Out of 15 crystals that contain tungsten, we want the one with a density of states near the Fermi level of 0.96 states/eV per atom, within 0.03 states/eV per atom. Candidates are calculated in turn with PBE, using GPAW.

Earlier calculations provide the mean nearest-neighbour distance for every candidate, listed in the following table.

| candidate | structure | mean nearest-neighbour distance (Å) |
|---|---|---|
| WMo3N2 | Imm2 | 2.12 |
| PtW | Pmma | 2.76 |
| Ag3W | I4/mmm | 2.84 |
| WSi2C3 | P3m1 | 1.92 |
| AgIrW2 | Pmm2 | 2.78 |
| HfWSi | P3m1 | 2.57 |
| W2Si3Ge | Cm | 2.62 |
| WMoSi2Ge2 | Cm | 2.64 |
| TaW | P2/m | 2.75 |
| TaWMo2 | P2/m | 2.76 |
| Rb2WCl6 | Fm-3m | 2.66 |
| TaW2Si5Ge | Cm | 2.65 |
| NiIrW2 | Pmmm | 2.67 |
| VWN2 | P-6m2 | 2.13 |
| TaWMoAs3 | P3m1 | 2.58 |

We can use what is known for crystals that contain tungsten. In earlier results, those with a larger mean nearest-neighbour distance mostly had a higher density of states near the Fermi level, so that is how we pick. The first calculation, for WSi2C3, gives a density of states near the Fermi level of 0.27 states/eV per atom. Since that is too low, we choose TaWMoAs3, with a larger mean nearest-neighbour distance of 2.58 Å, and obtain 0.54 states/eV per atom. Below the target, so a larger mean nearest-neighbour distance is next: Ag3W with 2.84 Å. Result: 0.98 states/eV per atom. That is close enough to 0.96 states/eV per atom. This crystal is the answer, and the search took three runs.